Adjustment of the strain along [0001] under uniaxial stress to reach a chosen mean nearest-neighbour distance for Nb2Mo2CN3 (P3m1)

At what strain along [0001] under uniaxial stress does the mean nearest-neighbour distance of Nb2Mo2CN3 (P3m1) reach 2.176 Å, to within 0.001 Å? This is answered with a series of r2SCAN calculations in VASP. The permitted settings are fixed at -2.4, -1.2, 0, +1.2 and +2.4 %, and no other values can be requested.

We start at -1.2 %, which gives 2.179 Å. Because stretching a crystal usually moves its atoms apart and the current value is too high, the workflow selects -2.4 % as the next setting. It returns 2.176 Å. This lies within the tolerance, so the search ends.